The question is at which biaxial strain in the (001) plane the strain normal to the plane of ReMoSe2S2 (Pm) reaches 1.26 %, to within 0.10 %. Calculations with VASP at the PBE+D3(BJ) level are used to answer it. Calculations are, however, available only at -2.4, -1.2, +1.2 and +2.4 %, so the answer must be drawn from these settings alone.

The calculation at +1.2 % returns −0.63 %. Because a crystal that is stretched in a plane usually gets thinner across it, a value that is too low indicates which side of the range to explore. The next run, at −1.2 %, yields 0.65 %. Taking the last two results to lie on a straight line gives an estimate of about −2.3 %, and the run is made at the nearest available setting, −2.4 %. It gives 1.30 %. The result lies within the tolerance, so no further runs are needed.